The aim is an elastic constant C44 of 101 GPa (within 3 GPa) among 11 crystals of the CsCl type. PBEsol calculations in the unnamed plane-wave code treat one candidate at a time. For each candidate, the volume per atom from earlier calculations is shown below.

| candidate | volume per atom (Å³) |
|---|---|
| OsSi | 12.631 |
| ScAg | 19.335 |
| LaMg | 29.805 |
| YZn | 21.818 |
| LaAg | 26.423 |
| ThP | 21.575 |
| LuAu | 21.044 |
| ScCd | 21.173 |
| AlCo | 11.245 |
| GdCd | 25.573 |
| CaLi | 30.568 |

Earlier results for crystals of the CsCl type indicate that those with a larger volume per atom mostly have a lower elastic constant C44, which is used to guide the search.

Starting with LaMg yields 39 GPa. Since the value is too low, ScAg is tried next, having a smaller volume per atom of 19.335 Å³. It yields 49 GPa. A smaller volume per atom is needed, and AlCo (11.245 Å³) is calculated next, returning 153 GPa. A larger volume per atom is needed, and OsSi (12.631 Å³) is calculated next, returning 102 GPa. With this, the crystal sought is found after four runs.